Target band gap for C (diamond): search over the biaxial strain in the (111) plane

This section finds the biaxial strain in the (111) plane that gives C (diamond) a band gap of 5.287 eV. The tolerance is 0.005 eV. HSE06@PBE calculations in GPAW are used. All structures had first been relaxed using PBEsol. Only the settings -1, -0.5, 0, +0.5 and +1 % can be used.

At +0.5 %, the first run gives 5.232 eV. Too low. A second run at +1 % is needed to see the trend. It gives 5.197 eV.

Drawing a straight line through the last two results gives about -0.29 %. At -0.5 %, the nearest setting, the result is 5.290 eV. This lies within the tolerance. The search stops here, after three runs.